## Search for a target maximum zone-centre phonon frequency without LO shift among crystals of three elements

Using PBE in VASP, the maximum zone-centre phonon frequency without LO shift is calculated for candidates from a set of 10 crystals of three elements, one after another, until one reaches 768.87 cm⁻¹ within 20.00 cm⁻¹. The mean atomic mass of each candidate is already known and is listed in the table below.

| candidate | mean atomic mass (u) |
|---|---|
| TaReSi4 (C2/m) | 80 |
| AlCu2Pt (P2/m) | 87 |
| MgTiO3 (R3c) | 24 |
| RbBiO2 (C2/c) | 82 |
| Si5GeN8 (Pm) | 23 |
| BaTiO3 (Amm2) | 47 |
| CoNiB2 (Pmc2_1) | 35 |
| AgSbS2 (R3m) | 73 |
| Co3PdSi4 (R3) | 49 |
| NaInTe2 (I4/mcm) | 98 |

In earlier results for crystals of three elements, those with a higher mean atomic mass mostly had a lower maximum zone-centre phonon frequency without LO shift. The search relies on this trend when choosing candidates.

The calculation for AlCu2Pt, the first candidate, gives 309.68 cm⁻¹.

The result lies below the target, so the search turns to CoNiB2, whose mean atomic mass of 35 u is lower. Its calculated value is 761.92 cm⁻¹.

Since this result is within the tolerance of the target value, the search among the candidates is complete.